Finding the share of As replaced by P that gives Ga3In3SbAs5 (Pm) its target maximum zone-centre vibration frequency

This memo tracks a search: for Ga3In3SbAs5 (Pm), what share of As replaced by P brings the maximum zone-centre vibration frequency to 306.4 cm⁻¹ within 1.0 cm⁻¹? Each run uses PET-OMat-S in UPET. We can run the calculations at 20, 60, 80 and 100 % and at no other settings.

First up is 20 %, giving 304.1 cm⁻¹. Too low at the very first setting, which was already at the edge of the range. So the search can only continue on one side, and 60 % is the next stop. It returns 309.3 cm⁻¹. The search ends without a match. 20 % and 60 % are neighbouring settings whose results bracket 306.4 cm⁻¹, yet both miss the tolerance. Best available: 20 %, with 304.1 cm⁻¹. Interpolating linearly between them gives about 38 %.